Problem: at which share of I replaced by Cl does the density of MgI2 (CdI2 type) reach 4.45 g/cm³, within 0.10 g/cm³? Calculations with rev-vdW-DF2 in VASP answer this. Admissible settings: 0, 16.7, 83.3 and 100 %. No intermediate values can be computed.

At 16.7 %, the first run yields 4.20 g/cm³. Too low. To find the direction, a second run follows at 100 %, with the result 2.38 g/cm³.

From the last two runs, a straight line puts the target near 5 %. Taking the closest setting, 0 %, gives 4.51 g/cm³. The tolerance is met, so no further run is needed.